Question: which of 12 crystals of four elements has a mean nearest-neighbour distance of 1.9837 Å, within 0.0300 Å? Mean nearest-neighbour distance was calculated one candidate at a time with PBE in GPAW. The mean atomic mass of each candidate is already known:

| candidate | structure | mean atomic mass (u) |
|---|---|---|
| LiCuHgI4 | P222 | 111 |
| FeCoNi2B2 | Fmm2 | 42 |
| FeCu2SnS4 | I-42m | 54 |
| Sr2ZnPdSi6 | Cm | 52 |
| BaAl2SnO6 | R3 | 41 |
| Hf6AlSiC4 | P-6m2 | 98 |
| In3Ag2Au9Pd | P3m1 | 163 |
| Sr2NiIrO6 | I4/m | 52 |
| ZnCdC2O6 | R-3 | 30 |
| Ba2NbAlSe6 | P4/mmm | 87 |
| CuAgSnBi | P3m1 | 125 |
| Li3HgB4C4 | P2/m | 26 |

In crystals of four elements, the mean atomic mass and mean nearest-neighbour distance have mostly moved together in earlier results: a higher mean atomic mass, a larger mean nearest-neighbour distance. That is used to pick the next candidate.

First candidate: FeCoNi2B2, with a mean nearest-neighbour distance of 2.1325 Å. The result is too high. ZnCdC2O6, whose mean atomic mass is 30 u and so lower, gives 1.4842 Å. Linear estimate from the last two points: mean atomic mass about 39 u. Nearest candidate left: BaAl2SnO6 at 41 u. Result: 2.0020 Å. That is close enough to 1.9837 Å to be within the tolerance, so this crystal is the one sought.